## A target maximum atomic spin moment among crystals of space group P-3m1

Using VASP 6.6.1 with PBE, maximum atomic spin moment is calculated candidate by candidate to find which of 11 crystals of space group P-3m1 reaches 0.773 μB within 0.100 μB.

From earlier calculations, the mean nearest-neighbour distance of every candidate is already known and is given in the following table.

| candidate | mean nearest-neighbour distance (Å) |
|---|---|
| Al6Co2RhIr3 | 2.546 |
| Fe3Co2Pd | 2.457 |
| NaLiNi4O6 | 2.043 |
| FeCo5 | 2.483 |
| Fe3Co2Ni | 2.454 |
| Fe3Co2Pt | 2.471 |
| Eu3Te2S | 3.106 |
| Li2CoNiO4 | 1.999 |
| Mn2ZnTe3 | 2.875 |
| AlFe2Co3 | 2.453 |
| MnCdTe2 | 2.958 |

Earlier results for crystals of space group P-3m1 indicate that those with a larger mean nearest-neighbour distance mostly have a larger maximum atomic spin moment, which is used to guide the search.

The first candidate, MnCdTe2, gives a maximum atomic spin moment of 4.207 μB.

A smaller mean nearest-neighbour distance is needed, and AlFe2Co3 (2.453 Å) is calculated next, returning 2.782 μB.

Since the value is too high, NaLiNi4O6 is tried next, having a smaller mean nearest-neighbour distance of 2.043 Å. It yields 1.165 μB.

Next is Li2CoNiO4, whose mean nearest-neighbour distance of 1.999 Å is smaller. Its result is 0.781 μB.

Matching the target of 0.773 μB, this crystal is the one sought, found after four runs.